Progress on finding the biaxial strain in the (110) plane that gives SrNiCuAs2 (I-4m2) the wanted density

Using PBEsol in GPAW 26.7.0, we searched for the biaxial strain in the (110) plane that brings the density of SrNiCuAs2 (I-4m2) to 6.70 g/cm³, with a tolerance of 0.01 g/cm³. Our runs are restricted to 0, +0.75, +1.5 and +2.25 %, which means any answer must come from among these points.

The first run, at +1.5 %, gave 6.64 g/cm³.

Since stretching a crystal usually lowers its density, and the value found so far was too low, the search shifted to 0 %, where the result was 6.75 g/cm³.

Following a straight line through the previous two results, we expected to meet the target at about +0.68 %. The closest available setting, +0.75 %, gave 6.70 g/cm³.

The run at +0.75 % gave 6.70 g/cm³, which satisfies the target of 6.70 g/cm³. In total the search took three runs.